### Setting the minimum direct gap of CdGeN2 (Pna2_1) by adjusting the thickness of a film with (010) faces

Using HSE06 in the unnamed plane-wave code, we look for the thickness of a film with (010) faces that brings the minimum direct gap of CdGeN2 (Pna2_1) to 2.24 eV, within 0.02 eV. The set of possible runs is fixed: 3.4, 6.9, 10.3 and 13.7 Å.

The first run, at 10.3 Å, gives 2.29 eV. This is above the target. With only one point, the direction is not yet clear, so we try 3.4 Å next, which gives 2.62 eV. The result moved away from the target, so 13.7 Å, in the opposite direction, is next. It yields 2.24 eV. This meets the target of 2.24 eV within the tolerance, so no further runs are needed.

For reference, all runs are set out here in chronological order.

| thickness (Å) | minimum direct gap (eV) |
|---|---|
| 10.3 | 2.29 |
| 3.4 | 2.62 |
| 13.7 | 2.24 |